Electron affinity screening across films with (0001) faces

The task is to find which of 8 films with (0001) faces has an electron affinity of 4.73 eV, within 0.10 eV. Single-candidate runs with WC in SIESTA 5.4.2 are used. For each candidate, the band gap from earlier calculations is as follows.

| candidate | crystal structure | film | band gap (eV) |
|---|---|---|---|
| Rh2O3(0001) | R-3c | 9.4 Å | 0.4 |
| Y3AlO6(0001) | – | 10 Å, Al at the surface | 4.1 |
| Y2O3(0001) | – | 10 Å, Y at the surface | 3.1 |
| GeO2(0001) | P3_121 | 5.6 Å | 1.8 |
| In2O3(0001) | R-3c | 4.9 Å | 1.3 |
| Ga2Se3(0001) | R-3c | 8.8 Å | 0.5 |
| Y3GaO6(0001) | – | 10 Å, Ga at the surface | 3.9 |
| Si3N4(0001) | P6_3/m | 4.4 Å | 1.1 |

The selection uses a trend seen in earlier results for films with (0001) faces: a larger band gap mostly comes with a smaller electron affinity. First, Ga2Se3(0001) is calculated, giving 5.47 eV. The value is above the target. The next candidate, Si3N4(0001), has a larger band gap (1.1 eV) and gives 4.71 eV. With a deviation from 4.73 eV inside the tolerance, this crystal is the one sought.